Which of 13 crystals of three elements has an effective hole mass of 1.24 mₑ, within 0.06 mₑ? Candidates are calculated one after another with PW91 in FLEUR MaX-R8.1. The calculations were based on structures previously relaxed with PBEsol. Earlier calculations give the following values of band gap for the candidates.

```json
[
  {"candidate": "Na3In2F5", "structure": "I4/mmm", "band gap (eV)": 1.8},
  {"candidate": "YAlO3", "structure": "Imma", "band gap (eV)": 4.4},
  {"candidate": "ZrSiC2", "structure": "P6_3mc", "band gap (eV)": 0.7},
  {"candidate": "ScInN2", "structure": "R-3m", "band gap (eV)": 1.9},
  {"candidate": "PbTiO3", "structure": "cubic perovskite", "band gap (eV)": 1.6},
  {"candidate": "La2SO2", "structure": "P-3m1", "band gap (eV)": 3.1},
  {"candidate": "Lu2Zr2O7", "structure": "Fd-3m", "band gap (eV)": 2.1},
  {"candidate": "YAlN2", "structure": "P4/mmm", "band gap (eV)": 0.5},
  {"candidate": "InAlN2", "structure": "P3m1", "band gap (eV)": 1.0},
  {"candidate": "LaLuO3", "structure": "P3m1", "band gap (eV)": 4.1},
  {"candidate": "Na2Zn3Te4", "structure": "P-43m", "band gap (eV)": 1.0},
  {"candidate": "SrPbF4", "structure": "R-3m", "band gap (eV)": 4.6},
  {"candidate": "NaYSe2", "structure": "R-3m", "band gap (eV)": 1.8}
]
```

For crystals of three elements, earlier calculations indicate that the effective hole mass is mostly larger where the band gap is larger. Candidates are selected with this in mind. First, ZrSiC2 is calculated. Its effective hole mass is 0.22 mₑ. Since the value is too low, ScInN2 is calculated next for its larger band gap of 1.9 eV. The result is 0.41 mₑ. The result is too low. Lu2Zr2O7, whose band gap is larger at 2.1 eV, follows and gives 1.23 mₑ. The search among the crystals ends here, since this one fulfils the condition.